An effective electron mass of 0.378 mₑ, within 0.030 mₑ, is the target for a search among 10 crystals of four elements. The calculations use LDA in VASP 6.6.1, one candidate after another. Structural relaxation preceded these calculations and used PBE. The minimum direct gap of each candidate is known from earlier calculations and is listed below.

```
candidate  structure  minimum direct gap (eV)
LiGaAsI          R3m                     0.56
Li2TaNbO6        R-3                     2.85
HfAl2PbO6        R32                     3.05
ScPb2SbO6      Fm-3m                     2.55
Sc2InBN4       I-4m2                     0.59
ZrHfSi2O8         P2                     3.90
Y2GaInO6       P-6m2                     2.40
AlInCdO4        Imma                     1.34
ZrTiSn2O6       Pmm2                     1.55
AlGaWO6      P-42_1m                     1.21
```

The search is guided by a trend seen in earlier results for crystals of four elements: where the minimum direct gap is larger, the effective electron mass is mostly larger as well. Starting with HfAl2PbO6, the result is 0.858 mₑ. Too high, so the search moves to a smaller minimum direct gap. The choice is AlInCdO4, with 1.34 eV, which gives 0.209 mₑ. The last two results, joined by a straight line, call for a minimum direct gap near 1.79 eV. Among those left, ZrTiSn2O6 (1.55 eV) is closest. It gives 0.334 mₑ. To raise the result, a crystal with a larger minimum direct gap is taken: Y2GaInO6 (2.40 eV). Its result is 0.363 mₑ. This crystal meets the target of 0.378 mₑ within the tolerance and is the one that was looked for.